### Films with (10-10) faces that contain rhodium: picking a crystal with the desired work function

The task is to find, among 15 films with (10-10) faces that contain rhodium, one whose work function is 3.041 eV within 0.100 eV. The work function comes from PBEsol calculations in the unnamed code, run for one candidate at a time.

Earlier calculations already provide the mean nearest-neighbour distance of all candidates:

\begin{tabular}{lrrr}
\hline
candidate & crystal structure & film & mean nearest-neighbour distance (Å) \\
\hline
ThAlRh(10-10) & P-62m & 6.1 Å & 2.67 \\
ThRh2(10-10) & P6\_3/mmc & 8.1 Å & 2.64 \\
Co2Rh(10-10) & P-3m1 & 6.7 Å & 2.44 \\
Rh7Si2Pb5(10-10) & – & 11 Å, Si at the surface & 2.54 \\
Rh7Ge2Pb5(10-10) & – & 11 Å, Ge at the surface & 2.59 \\
RhPb(10-10) & P6/mmm & 6.5 Å & 2.72 \\
CsKRhF6(10-10) & – & 10 Å, Cs at the surface & 2.12 \\
RhTe2(10-10) & CdI2 type & 10.2 Å & 2.57 \\
PdRh(10-10) & – & 9 Å, Rh at the surface & 2.64 \\
ThGaRh(10-10) & P-62m & 18.4 Å & 2.73 \\
KNaRhF6(10-10) & – & 10 Å, Na at the surface & 2.05 \\
K2RhF6(10-10) & P-3m1 & 4.9 Å & 2.09 \\
Rh7Sn2Pb5(10-10) & – & 11 Å, Sn at the surface & 2.69 \\
RbKRhF6(10-10) & – & 10 Å, Rb at the surface & 2.11 \\
PtRh(10-10) & R-3m & 3.9 Å & 2.62 \\
\hline
\end{tabular}

For films with (10-10) faces that contain rhodium, earlier results link a larger mean nearest-neighbour distance to a smaller work function in most cases. This is used to pick the next candidate.

Starting with Co2Rh(10-10), the calculated work function is 4.970 eV.

To bring the value down, the next candidate has a larger mean nearest-neighbour distance: ThGaRh(10-10) (2.73 Å). The result is 3.036 eV.

With 3.036 eV, ThGaRh(10-10) meets the target, reached in two runs.